Find the shear strain between [001] and [110] for which the minimum direct gap of Si (diamond) is 3.14 eV, to within 0.03 eV. The minimum direct gap comes from HSEsol calculations in VASP. The crystal structures were relaxed beforehand with r2SCAN, a different method from the one used here. The available settings are 0, +1.5, +3 and +4.5 %. There are no runs at any other setting.

The first run is at +4.5 % and gives 2.71 eV. We started at one end of the settings and landed too low. So the search continues on the only side left, with +3 %, giving 2.93 eV. A straight line through the last two runs reaches the target at about +1.6 %. The nearest available setting is +1.5 %, which gives 3.12 eV. That meets the target of 3.14 eV within the tolerance, which ends the search.